Among 15 crystals that contain calcium, we look for one whose band gap is 2.8 eV, give or take 0.1 eV, using PBE in FLEUR MaX-R8.1 to calculate one candidate after another.

We already have the mean atomic mass of each crystal, as listed here.

```
candidate,structure,mean atomic mass (u)
CaRh2O4,spinel,44
Ca2Mg4Bi3As,Cm,88
CaMgTe4,P2_1/c,96
Ca2ZrTiO6,C2/m,32
Ba2CaTeO6,I4/m,54
Sr2CaMoO6,Fm-3m,41
Ca3La,Cu3Au type,65
CaOsTeO2,P4/mmm,78
CaF2,P4/mmm,26
SrCaTi2O6,I-42m,32
Ca2Sb,I4/mmm,67
BaCaAl4Si2Pb2,P3m1,76
CaZrCo10,P6/mmm,60
CaZrNi10,P6/mmm,60
Ca2InAgO4,P4/mmm,46
```

Earlier results for crystals that contain calcium show that those with a higher mean atomic mass mostly have a smaller band gap. This guides the choice of the next candidate.

Calculated first, Sr2CaMoO6 yields a band gap of 2.1 eV.

The result is too low. Aiming higher, we pick a candidate with a lower mean atomic mass, namely Ca2ZrTiO6 with 32 u, and obtain 2.8 eV.

The value lies within the tolerance, which makes this crystal the answer to the search.